Here we have 8 films with (001) faces that contain oxygen, and we want the one whose electron affinity is 3.95 eV, give or take 0.10 eV. The electron affinity of each candidate gets calculated with WC in Quantum ESPRESSO, one after the other. These calculations start from structures relaxed earlier with another method, namely r2SCAN.

We can write down the band gap for each candidate, since earlier calculations already give it:

<table>
<tr><th>candidate</th><th>crystal structure</th><th>film</th><th>band gap (eV)</th></tr>
<tr><td>MgO(001)</td><td>rock salt</td><td>6.3 Å</td><td>3.585</td></tr>
<tr><td>Ta2O5(001)</td><td>C2/c</td><td>8.0 Å</td><td>3.050</td></tr>
<tr><td>SrZrO3(001)</td><td>Pnma</td><td>8.6 Å</td><td>3.517</td></tr>
<tr><td>CaMoO4(001)</td><td>I4_1/a</td><td>8.5 Å</td><td>3.373</td></tr>
<tr><td>BiPO4(001)</td><td>Cmcm</td><td>10.8 Å</td><td>3.848</td></tr>
<tr><td>MoPbO4(001)</td><td>I4_1/a</td><td>12.0 Å</td><td>2.659</td></tr>
<tr><td>ZnWO4(001)</td><td>P2/c</td><td>12.3 Å</td><td>2.747</td></tr>
<tr><td>HfMoN2O2(001)</td><td>C2/m</td><td>13.0 Å</td><td>1.219</td></tr>
</table>

Because earlier results for films with (001) faces that contain oxygen show a larger band gap mostly paired with a smaller electron affinity, the band gap guides which candidate to try. We start with ZnWO4(001), whose electron affinity comes out as 4.98 eV. The value is too high. A crystal with a larger band gap is taken next, CaMoO4(001) (3.373 eV), and gives 4.02 eV. Here we have it: this crystal is the one we wanted.